The aim is the biaxial strain in the (100) plane that brings the volume per atom of MnCo4Ni3 (P-4m2) to 10.63 Å³ within 0.01 Å³. The calculations use PBEsol in the unnamed plane-wave code. Calculations are available only at -1.6, -0.8, 0, +0.8 and +1.6 %.

The calculation at 0 %, the starting point, gives 10.57 Å³. It is known that stretching a crystal usually gives it more volume. As the result was too low, the search moved to +1.6 % and obtained 10.70 Å³. The linear estimate from the last two runs places the target near +0.74 %. We run at +0.8 %, the closest available setting, and obtain 10.63 Å³. This value falls within the tolerance, and no further runs are needed.

In order of execution, the runs are as follows.

| strain (%) | volume per atom (Å³) |
|---|---|
| 0 | 10.57 |
| 1.6 | 10.70 |
| 0.8 | 10.63 |